# Finding the biaxial strain in the (001) plane that gives GaCuSeS (Cc) its target mean nearest-neighbour distance

This part of the work searches over biaxial strain in the (001) plane for GaCuSeS (Cc) until its mean nearest-neighbour distance matches 2.3497 Å to within 0.0007 Å, using PET-OMat-S calculations in UPET. Only -0.75, 0, +0.75 and +1.5 % are open to us as settings for the runs.

The first run, at 0 %, gives 2.3406 Å. So far the result is too low. Since stretching a crystal usually moves its atoms apart, we moved to +0.75 % next, and that gave 2.3453 Å. Following a straight line through the last two runs, the target should be near +1.45 %. At +1.5 %, the nearest setting available, we get 2.3498 Å. This meets the target of 2.3497 Å within the tolerance, and the search is finished.